Using PBEsol in VASP, we look for the biaxial strain in the (001) plane that gives SrHfO3 (Pnma) a minimum direct gap of 3.97 eV, within 0.02 eV. Calculations are available only at the following settings: 0, +1.2, +2.4 and +3.6 %.

Starting at +1.2 %, we find 4.12 eV. Too high, then. To learn which way the value moves, a second run is made at 0 %, yielding 4.21 eV. By a linear estimate from the two latest runs the target lies at about +3.2 %, so the next run is made at +3.6 %, the nearest setting available. It gives 3.78 eV. Drawing a straight line through the last two results, we expect the target at about +2.0 %. The closest setting we can use is +2.4 %. It gives 3.96 eV. This lies within the tolerance of the target, so the search ends after four runs.